Using r2SCAN in VASP 6.6.1, I vary the strain along [100] under uniaxial stress until the mean nearest-neighbour distance of Al2In4Sb3P3 (Cm) is 2.5797 Å to within 0.0008 Å. Runs are possible at 0, +1.2, +2.4 and +3.6 % and at no other setting.

At 0 % the result is 2.5699 Å. Result is too low. From physics, stretching a crystal usually moves its atoms apart. Next I ran +1.2 %, and it gave 2.5752 Å. By a straight line through the last two results, the target lies at about +2.2 %. I ran the nearest setting, +2.4 %, and got 2.5801 Å. That matches 2.5797 Å within tolerance. Done.